Finding a target minimum direct gap among crystals that contain nitrogen

Among 9 crystals that contain nitrogen, we look for a minimum direct gap of 0.63 eV. A deviation of up to 0.05 eV is accepted. Candidates are calculated one by one with PBE, using GPAW 26.7.0. Geometry: relaxed with PBEsol before the calculations shown here.

We already have the mean atomic mass for all candidates. They are listed here.

```
candidate,mean atomic mass (u)
HfGe5N8 (I-4),47
ScAlInN3 (Imm2),38
MgGaInSnN4 (Pm),48
GaInN2 (P-4m2),53
AlGa2In2N5 (Imm2),47
YScGaN3 (Imm2),41
Sr2NbGaN4 (P4mm),49
LaScGaN3 (I4mm),49
AlB3PN3 (Cm),17
```

Among crystals that contain nitrogen, earlier results link mean atomic mass and minimum direct gap: those with a higher mean atomic mass mostly have a smaller minimum direct gap. This helps us pick. For LaScGaN3, the first candidate, the minimum direct gap is 0.31 eV. Too low. We move to a lower mean atomic mass and pick YScGaN3, whose mean atomic mass is 41 u. This gives 1.65 eV. Since the result is too high, we choose a crystal with a higher mean atomic mass. This is MgGaInSnN4, at 48 u. Its result is 0.60 eV. The result is within the tolerance of the target. We have found the crystal.